The task is to identify, among 15 crystals of two elements, one with a minimum direct gap of 5.432 eV within 0.200 eV. Calculations with LDA in ABINIT 10.8.3 are carried out for one candidate at a time. Before the present calculations, PBEsol had been used to relax the crystal structures. The search can draw on the mean atomic mass, which is known for each candidate and listed below.

| candidate | mean atomic mass (u) |
|---|---|
| Zr3N4 (I-43d) | 47 |
| ZrO2 (P4_2/nmc) | 41 |
| CdTe (wurtzite) | 120 |
| SiO2 (P4_12_12) | 20 |
| ZrO2 (Pca2_1) | 41 |
| BeS (wurtzite) | 21 |
| TiO2 (P2_1/c) | 27 |
| Rb2S (Pnma) | 68 |
| PtAs2 (Pa-3) | 115 |
| CO2 (rutile) | 15 |
| GeO2 (P6_322) | 35 |
| HfS2 (P2_1/c) | 81 |
| MgTe (wurtzite) | 76 |
| CO2 (P6_322) | 15 |
| ScN (P6_3/mmc) | 29 |

For crystals of two elements, a higher mean atomic mass has mostly been accompanied by a smaller minimum direct gap in earlier results. This relation is used to direct the search. The search started from CO2 (P6_322), for which the calculated minimum direct gap is 5.712 eV. The last result is too high, so a crystal with a higher mean atomic mass was taken next: SiO2, with a mean atomic mass of 20 u. It gave 5.410 eV. This crystal is therefore the one sought, and the search is concluded after two runs.